Finding the pressure that gives CaLaTi2O6 (Fm-3m) a chosen mean nearest-neighbour distance

This search uses SevenNet-0 in SevenNet 0.13.0 to find the pressure at which CaLaTi2O6 (Fm-3m) reaches a mean nearest-neighbour distance of 2.120 Å within 0.001 Å. The available settings are 0, 1.5, 3, 4.5 and 6 GPa. Any answer therefore has to be one of these values.

At 3 GPa, the starting point, the calculation yields 2.114 Å. The result so far is too low. Since pressure usually brings the atoms closer together, the next setting should lie on the side that corrects this, so we ran 0 GPa, which gave 2.126 Å.

A linear estimate from the last two runs puts the target at roughly 1.5 GPa. The nearest setting available is 1.5 GPa, and the run there yields 2.120 Å. This meets the target within the tolerance, and the search stops here. All together, three runs were made.